Which strain along [111] under uniaxial stress gives TaC (rock salt) a density of 14.65 g/cm³, to within 0.01 g/cm³? PBEsol runs in VASP 6.6.1 settle this. Runs are possible only at the following settings: -1.5, -0.75, 0, +0.75 and +1.5 %.

First run: 0 %, giving 14.61 g/cm³. -1.5 % is chosen next, because the value is too low and stretching a crystal usually lowers its density. It gives 14.70 g/cm³.

A straight line through the last two runs reaches the target at about -0.67 %. The nearest available setting is -0.75 %, which gives 14.65 g/cm³. This matches the target of 14.65 g/cm³ within the tolerance, so the search ends after three runs.